PBEsol calculations in Quantum ESPRESSO 7.5, one candidate at a time, are used to find which of 11 films that contain niobium has a density of states near the Fermi level of 0.41 states/eV per atom to within 0.03 states/eV per atom. Earlier calculations give the mean nearest-neighbour distance of each candidate:

| candidate | crystal structure | film | mean nearest-neighbour distance (Å) |
|---|---|---|---|
| NbW(010) | Cmme | 4.5 Å | 2.65 |
| Nb2Al3Ni3(100) | – | 8 Å, Ni at the surface | 2.48 |
| TiNbC2(10-10) | R-3m | 3.6 Å | 2.05 |
| NbW2Mo(010) | Cmm2 | 6.7 Å | 2.70 |
| TiNbRu2(110) | P4/mmm | 8.6 Å | 2.60 |
| TaNbB2(010) | Amm2 | 6.5 Å | 2.06 |
| Nb2WMo(010) | Cmmm | 9.1 Å | 2.71 |
| TiNbAlC(10-10) | P-3m1 | 13.3 Å | 2.28 |
| TaNbN2(10-10) | – | 10 Å, N at the surface | 2.16 |
| NbSiC2(11-20) | P6_3mc | 4.8 Å | 1.88 |
| Nb2CN(11-20) | R-3m | 4.7 Å | 2.14 |

Among films that contain niobium, a larger mean nearest-neighbour distance has mostly gone with a higher density of states near the Fermi level in earlier results. The search uses this to pick candidates.

1. The first candidate is TiNbRu2(110). Its density of states near the Fermi level comes out as 0.76 states/eV per atom.
2. Above target. Next is TaNbN2(10-10), with a smaller mean nearest-neighbour distance of 2.16 Å: 0.41 states/eV per atom.

This crystal meets the target within the tolerance. The search stops here.